I looked for the biaxial strain in the (100) plane that brings the volume per atom of GeSe (rock salt) to 22.441 Å³, within 0.040 Å³, using r2SCAN+rVV10 in VASP 6.6.1 and trying one setting after another. Bear in mind that the calculations can be set up at -0.8, 0, +0.8 and +1.6 % and at no other settings.

The first setting was 0 %, with a result of 21.924 Å³. Since the value was too low and stretching a crystal usually gives it more volume, the sensible next step was +1.6 %. It gave 22.449 Å³. Since this lies within the tolerance, the search was complete after two runs.